At which thickness of a film with (11-20) faces does the density of states near the Fermi level of NiAg (WC type) reach 1.159 states/eV per atom, within 0.003 states/eV per atom? PBE calculations in Quantum ESPRESSO 7.5 answer this. You can run the calculation at 5.5, 6.8, 8.2 and 9.6 Å, but at no other setting.

Starting point: 6.8 Å, giving 1.190 states/eV per atom.

That is too high, and one run does not show which way to go, so a second run follows at 9.6 Å: 1.157 states/eV per atom. The result is close enough to 1.159 states/eV per atom, and the search ends here.